Which of 11 films that contain carbon has an electron affinity of 2.1 eV, within 0.1 eV? The electron affinity is calculated with PBEsol in Quantum ESPRESSO 7.5 for one candidate at a time. Listed below is the band gap of each candidate, taken from earlier calculations.

\begin{tabular}{lrrr}
\hline
candidate & crystal structure & film & band gap (eV) \\
\hline
Si2GeC(100) & Pmn2\_1 & 9.9 Å & 0.4 \\
Li2CO3(001) & C2/c & 8.4 Å & 5.1 \\
LiC(010) & Immm & 7.2 Å & 2.5 \\
Si5Ge4C(11-20) & R3m & 3.8 Å & 0.6 \\
RbSrCO3F(11-20) & – & 8 Å, O at the surface & 3.6 \\
In2TeC(11-20) & R3m & 7.9 Å & 0.7 \\
BaCSNCl(010) & P2\_1/m & 11.4 Å & 3.9 \\
GePb2C(11-20) & R3m & 4.0 Å & 0.5 \\
Si3GeC2(100) & Imm2 & 7.8 Å & 0.2 \\
Al2CO(11-20) & P-6m2 & 6.9 Å & 2.3 \\
SiC(10-10) & P6\_3mc & 5.3 Å, H-capped & 3.0 \\
\hline
\end{tabular}

Earlier results for films that contain carbon show that those with a larger band gap mostly have a smaller electron affinity, which guides the choice among these candidates.

The first candidate is BaCSNCl(010), and its electron affinity comes out as 1.7 eV.

Too low a result calls for a smaller band gap, and SiC(10-10), with 3.0 eV, gives 2.1 eV.

The crystal thus meets the target within the tolerance, and the search ended.